At which share of Al replaced by In does the mean nearest-neighbour distance of Al (fcc) reach 3.23 Å, within 0.03 Å? This is answered here by calculations with r2SCAN in GPAW 26.7.0. The data set covers the settings 0, 25, 50, 75 and 100 % and no others.

Run one is made at 50 %. It gives 3.07 Å. Too low so far. A second point is needed to see the direction, and the run at 0 % gives 2.82 Å.

A linear estimate from the last two results puts the target near 82 %. We run the closest available setting, 75 %, and obtain 3.23 Å. The value is within the tolerance, which completes the search after three runs.